### The mean nearest-neighbour distance of CrMoSi2 (P2_1) as a function of biaxial strain in the (100) plane

Using PBEsol in SIESTA 5.4.2, we search for the biaxial strain in the (100) plane that gives CrMoSi2 (P2_1) a mean nearest-neighbour distance of 2.3525 Å, within 0.0010 Å. The settings available for the runs were -1.6, -0.8, 0, +0.8 and +1.6 %, and no others.

Our first run is at 0 %, and it comes out at 2.3669 Å. The value so far is too high. Since stretching a crystal usually moves its atoms apart, the next setting should lie on the side that corrects this, so we try -0.8 %, which gives 2.3597 Å. A linear estimate from the last two runs puts the target near -1.60 %, so we run at -1.6 %, the closest setting available, and get 2.3531 Å. With this result inside the tolerance, we can stop the search.